At which strain along [001] under uniaxial stress does the band gap of Al4SbAs2P (Pm) come to 0.558 eV, within 0.005 eV? Calculations with PBEsol, carried out in VASP, are used to answer this. Calculations can be carried out only at the following settings: 0, +0.8, +1.6 and +2.4 %.

The first run, at 0 %, gives 0.616 eV. The first run, at the extreme setting, gave a value that was too high, which leaves only one direction open. The run at +0.8 % comes next and yields 0.594 eV. A straight line through the last two runs reaches the target at about +2.11 %. The nearest available setting is +2.4 %, which gives 0.521 eV. A linear estimate from the last two results places the target at about +1.59 %. The closest setting available, +1.6 %, gives 0.560 eV. This result is acceptable within the tolerance, which ends the search.